The pressure that gives Si5Ge (P3m1) a chosen maximum zone-centre phonon frequency without LO shift

For Si5Ge (P3m1), the maximum zone-centre phonon frequency without LO shift depends on pressure. The aim is a value of 539.23 cm⁻¹, within 1.00 cm⁻¹. The calculations are done with Tersoff in LAMMPS. The settings at which a calculation may be performed are restricted to 0, 1, 2 and 3 GPa.

The first run is at 0 GPa. It gives 524.82 cm⁻¹. An end setting was tried first, and the value was too low. The remaining settings all lie on one side of it. Next comes 1 GPa, which gives 532.34 cm⁻¹.

A straight line through the last two runs reaches the target at about 1.9 GPa. The nearest available setting is 2 GPa. It gives 539.57 cm⁻¹. This result is within the tolerance. In total the search used three runs.